## Searching among crystals of space group Pnnm for a chosen effective hole mass

Which of 12 crystals of space group Pnnm has an effective hole mass of 0.89 mₑ, within 0.10 mₑ? Calculations with PBEsol in VASP, one candidate at a time, can find out. Previous calculations supply the band gap for all of the candidates, collected here.

```
candidate  band gap (eV)
LiAuS2             0.952
MgBe2B2O6          6.018
CaI2               3.334
CaF2               6.796
FeSe2              0.320
FeS2               0.869
Al2SiO5            4.875
CaBr2              4.500
Ca3In2P4           0.701
LaAuSe2            1.323
OsSb2              0.310
Mg3B2O6            5.301
```

For crystals of space group Pnnm, earlier calculations suggest that the effective hole mass is mostly larger when the band gap is larger. The choice of candidates follows that trend. The first candidate is Mg3B2O6, and its effective hole mass comes out as 3.30 mₑ. Since the value is above the target, LiAuS2 follows, its band gap of 0.952 eV being smaller. It returns 0.95 mₑ. This crystal fits, and the search ends here.